Finding the strain along [0001] under uniaxial stress at which ScAlInN3 (P3m1) reaches a target Young's modulus

Calculations with PBEsol in Quantum ESPRESSO 7.5 are used to find the strain along [0001] under uniaxial stress at which the Young's modulus of ScAlInN3 (P3m1) equals 292.0 GPa within 1.0 GPa. The choice is limited to 0, +1, +2 and +3 %, since calculations are possible at these settings and at no others.

The first run, at +2 %, gives 301.3 GPa. That lies above the target. To find the direction, a second run is made at +3 %, and it gives 291.6 GPa.

This is within the tolerance. The search is complete after two runs. Exactly 292.0 GPa would fall near +2.96 %, interpolated from the runs.